The search concerned 14 crystals that contain silicon. A static permittivity of 14.7, with a tolerance of 0.4, was to be found, and the candidates were calculated one at a time at the PBE level with Quantum ESPRESSO. The minimum direct gap of each candidate is known from earlier calculations and is listed below.

| candidate | structure | minimum direct gap (eV) |
|---|---|---|
| SiGe5N8 | I-4 | 2.04 |
| SiGe3O8 | C2/m | 1.93 |
| Si5GeN8 | I-4 | 3.67 |
| ZrSiO4 | F-43m | 4.88 |
| SiSnC2 | P3m1 | 1.88 |
| SiO2 | P4_32_12 | 5.53 |
| SiO2 | C222_1 | 5.57 |
| ZrPtSi | half-Heusler | 1.88 |
| SiC | wurtzite | 3.95 |
| Si5PbC6 | P31m | 2.55 |
| SnSiO4 | I4_1/amd | 1.96 |
| Si3N4 | P6_3/m | 4.45 |
| SiO2 | C2/c | 5.62 |
| MgSiN2 | I-42d | 3.71 |

Since, for crystals that contain silicon, a larger minimum direct gap has mostly been accompanied by a lower static permittivity in earlier results, candidates are chosen with this in view.

The search was started with Si3N4. Its static permittivity was found to be 8.2.

The value falls short of the target. Accordingly, Si5PbC6, whose minimum direct gap is smaller at 2.55 eV, was calculated next and yielded 12.6.

A result below the target was obtained, so ZrPtSi was selected, having a smaller minimum direct gap of 1.88 eV. The calculation gave 20.4.

A linear estimate from the last two results indicated a minimum direct gap of about 2.37 eV. The nearest remaining candidate, SiGe5N8 (2.04 eV), yielded 11.6.

Since the last result was too low, a candidate with a smaller minimum direct gap was taken. For SiGe3O8 (1.93 eV), 14.9 was obtained.

The target of 14.7 is thus met within the tolerance, and the search is concluded after five runs.